**NiB (Cmcm): the pressure required for a given phonon-limited resistivity at 300 K**

The question was at which pressure the phonon-limited resistivity at 300 K of NiB (Cmcm) reaches 9.2 μΩ cm, within 0.1 μΩ cm. It was answered by calculations with PBEsol in the unnamed plane-wave code. Only 0, 3, 6, 9 and 12 GPa are available as settings for these runs.

A value of 10.2 μΩ cm was obtained from the first run, at 0 GPa. Since the first run already used an extreme setting and its value came out too high, the search could only continue in one direction. The next run was made at 3 GPa, which gave 9.8 μΩ cm. Going further in the same direction, a run at 6 GPa was made, giving 9.4 μΩ cm. The last step went the right way but not far enough, so 9 GPa, further on, was run next. It gave 9.1 μΩ cm. This agrees with the target of 9.2 μΩ cm within the tolerance. In total, four runs were made.